## GaSb (zinc blende): the thickness of a film with (110) faces for a given minimum direct gap

Wanted is the thickness of a film with (110) faces at which the minimum direct gap of GaSb (zinc blende) comes to 1.6 eV, give or take 0.1 eV. The answer comes from calculations with HSE06@PBE in GPAW 26.7.0. The crystal structures used here were relaxed beforehand with PBEsol. Results can be obtained at 4.3, 8.6, 13 and 17.3 Å only.

The first run, at 4.3 Å, gives 1.9 eV. The first run used a setting at one end of the range. Its value was too high. Only settings on one side remain. The next run uses 8.6 Å. It gives 1.6 eV. The result is close enough to the target. No further runs are needed.